Using PBE in Quantum ESPRESSO, I searched 12 films that contain vanadium for a surface energy of 2.3 J/m², within 0.1 J/m², one calculation at a time.

The table below lists the mean nearest-neighbour distance for every candidate, taken from earlier calculations.

```
candidate,crystal structure,film,mean nearest-neighbour distance (Å)
ScV2BrN2(11-20),P-6m2,7.8 Å,2.065
MgV2O6(010),C2/m,6.9 Å,1.725
VCoP2(11-20),P6_3/mmc,8.2 Å,2.218
V2Cd2O7(110),C2/m,11.1 Å,1.817
VAg3(111),Cu3Au type,4.8 Å,2.798
NbVCN(11-20),P3m1,5.8 Å,1.998
NbVN2(11-20),P3m1,6.2 Å,1.896
VCo2Si(110),Heusler,4.0 Å,2.317
Ta2VC3(001),Immm,9.3 Å,2.115
NbVO5(010),Cm,9.3 Å,1.744
TiVSi4(110),F222,8.1 Å,2.471
VSi(010),Amm2,7.5 Å,2.471
```

Earlier results offer a useful hint for films that contain vanadium. Those with a larger mean nearest-neighbour distance mostly also have a higher surface energy, so I chose with that in mind.

The search opens with MgV2O6(010), whose surface energy turns out to be 0.4 J/m². The value is too low, so the next candidate has a larger mean nearest-neighbour distance: VCo2Si(110), at 2.317 Å, giving 1.9 J/m². That is too low, so next comes a crystal with a larger mean nearest-neighbour distance: TiVSi4(110), with 2.471 Å. It gives 2.3 J/m². So this is the crystal the search was meant to find.